# Progress on finding the strain along [100] under uniaxial stress that gives Al2CoNi (P2_1) the wanted mean nearest-neighbour distance

We have been determining, by calculation with r2SCAN in the unnamed plane-wave code, which strain along [100] under uniaxial stress gives Al2CoNi (P2_1) a mean nearest-neighbour distance of 2.367 Å to within 0.001 Å. The calculations could only be carried out at -3, -2, -1 and 0 %, so the answer has to be read from these settings.

The first run, at 0 %, gave 2.375 Å. The value obtained so far was too high, and since stretching a crystal usually moves its atoms apart, the search moved to -1 %, which gave 2.372 Å. Drawing a straight line through the two most recent results puts the target near -2.7 %. We therefore chose -3 %, which is as close as the settings allow, and found 2.360 Å. Following a straight line through the previous two results, we expected to meet the target at about -1.8 %. The closest available setting, -2 %, gave 2.368 Å. The result matches the target of 2.367 Å within the tolerance, and with four runs made the search was finished.